Finding the biaxial strain in the (110) plane at which GaN (zinc blende) reaches the wanted band gap

You want to know what biaxial strain in the (110) plane brings the band gap of GaN (zinc blende) to 1.76 eV, give or take 0.03 eV. I find out with PBE in FLEUR. The structures come from an earlier relaxation with r2SCAN, not with the method used here. I can run the calculations at 0, +1, +2 and +3 % and at no other settings.

My first run is at +3 %. It gives 1.27 eV.

A value below the target came from the very first run, which used an extreme setting. Only the settings on the opposite side are left, and +2 % is tried next, giving 1.45 eV.

From the last two runs, a linear estimate gives about +0.3 %. The nearest available setting is 0 %, and there I get 1.77 eV.

This lies within the tolerance, so I stop the search.